My aim in this section is to find the biaxial strain in its plane at which WS2 (single layer) attains a mean nearest-neighbour distance of 2.393 Å, to within 0.001 Å. The calculations were done with PBEsol, using CP2K. Calculations are available only at the following settings: -2, -1, 0, +1 and +2 %.

I started the search at 0 %, where the value comes out as 2.401 Å. It is known that stretching a crystal usually moves its atoms apart. With the current value too high, this points me towards -2 %, where the result is 2.389 Å.

Drawing a straight line through the two most recent points, I expect the target at about -1.3 %. The nearest setting I can use is -1 %, giving 2.395 Å. Between -2 % and -1 %, which are adjacent among the available settings, the result passes through 2.393 Å, but neither setting gives a value within the tolerance. I therefore report -1 % as the closest, with 2.395 Å. Linear interpolation places the target at about -1.3 %.

The following table gathers the runs described above in the order in which they were made.

```
strain (%)	mean nearest-neighbour distance (Å)
0	2.401
-2	2.389
-1	2.395
```